Calculations with PBEsol in GPAW 26.7.0 tell us at which pressure the minimum direct gap of BeCdSi2P4 (I-4) equals 1.266 eV within 0.010 eV. Only the settings 0, 4, 8, 12 and 16 GPa are available for a run, and the search stays within them.

At 0 GPa, the first calculation yields 1.323 eV. The search starts at the end of the available range, but the value there is too high. As a result, every remaining candidate lies on one side, and 8 GPa comes next. It yields 1.210 eV. A linear estimate from the last two runs puts the target near 4.0 GPa. We run the nearest available setting, 4 GPa, and obtain 1.262 eV. The result falls within the tolerance, which completes the search.

We now gather the runs described so far into one table, keeping the order in which they are carried out.

```
pressure (GPa),minimum direct gap (eV)
0,1.323
8,1.210
4,1.262
```